**Matching a target c-axis lattice thermal conductivity at 300 K within crystals of space group R-3m that contain oxygen**

The search covers 13 crystals of space group R-3m that contain oxygen. The goal is a c-axis lattice thermal conductivity at 300 K of 1.79 W/(m K) within 0.40 W/(m K), calculated for each candidate in turn with PET-MAD-S 1.6 in UPET 0.3.1.

The mean atomic mass is known for all candidates and appears in the following table.

| candidate | mean atomic mass (u) |
|---|---|
| NaTlO2 | 64.84 |
| KScO2 | 29.01 |
| Ba2AgClO2 | 75.00 |
| LiCoO2 | 24.47 |
| InCuO2 | 52.59 |
| LiAlO2 | 16.48 |
| Ba2AuClO2 | 89.85 |
| KLaO2 | 52.50 |
| MgO | 20.15 |
| KTlO2 | 68.87 |
| RbTlO2 | 80.46 |
| KYO2 | 40.00 |
| YOF | 41.30 |

We pick candidates with a simple rule that holds for crystals of space group R-3m that contain oxygen: a higher mean atomic mass usually comes with a lower c-axis lattice thermal conductivity at 300 K.

The first candidate is KYO2, and its c-axis lattice thermal conductivity at 300 K comes out as 3.57 W/(m K).

To bring the value down, you take YOF, with a higher mean atomic mass (41.30 u), and obtain 5.01 W/(m K).

The rule of thumb fails for YOF, whose result lies further from the target. Other factors besides the mean atomic mass matter, and the search continues. Since the value exceeds the target, InCuO2 comes next, with a higher mean atomic mass of 52.59 u. It gives 25.59 W/(m K).

Contrary to the rule, InCuO2 moves away from the target. So the mean atomic mass is only part of the picture, and the search goes on. To bring the value down, you take Ba2AuClO2, with a higher mean atomic mass (89.85 u), and obtain 1.86 W/(m K).

The value is close enough to 1.79 W/(m K), so this crystal is the answer.